This section determines, by r2SCAN calculations in GPAW, the share of S replaced by Se for which the lattice parameter b of ReWS4 (single layer) is 5.6157 Å, within 0.0100 Å. Results may be obtained at 0, 25, 50, 75 and 100 %, but not at intermediate or other settings.

A first calculation at 50 % gives a value of 5.6472 Å.
Since the value is too high and its dependence on the setting is not yet known, a further run is made at 0 %. It gives 5.5194 Å.
The target lies between the results at 0 % and 50 %, so the next run is made at 25 %, between them. It gives 5.6202 Å.
This result lies within the tolerance, and the search ended.